Among 9 crystals of space group P-42m, which one has a band gap of 0.5 eV, within 0.1 eV? PBE calculations in VASP 6.6.1 are run for one candidate at a time.

Mean nearest-neighbour distance for each candidate, from earlier calculations:

| candidate | mean nearest-neighbour distance (Å) |
|---|---|
| Cd3Hg3P4 | 2.7277 |
| Al2GaInSb4 | 2.7252 |
| Zr3HfO8 | 2.0709 |
| In2HgS4 | 2.5206 |
| GeSnC14 | 1.6840 |
| Zr3HfS8 | 2.5425 |
| Zr2HfGeS8 | 2.4381 |
| AlGa2AsN4 | 1.9669 |
| NaSr2LaTi4O12 | 2.0916 |

For crystals of space group P-42m, earlier results indicate that the band gap is mostly smaller where the mean nearest-neighbour distance is larger. The search uses this to decide which candidate to try. Starting with In2HgS4 gives a band gap of 1.1 eV. Above the target. A larger mean nearest-neighbour distance is needed, so Al2GaInSb4 comes next, with 2.7252 Å. Its result is 0.3 eV. That is too low. So the next candidate has a smaller mean nearest-neighbour distance: Zr3HfS8, with 2.5425 Å. It gives 0.9 eV. The search ended without a match after three runs. The results so far and the search rule place the wanted mean nearest-neighbour distance between 2.5425 Å and 2.7252 Å. None of the untried candidates falls in that range. The closest result was that of Al2GaInSb4, with 0.3 eV.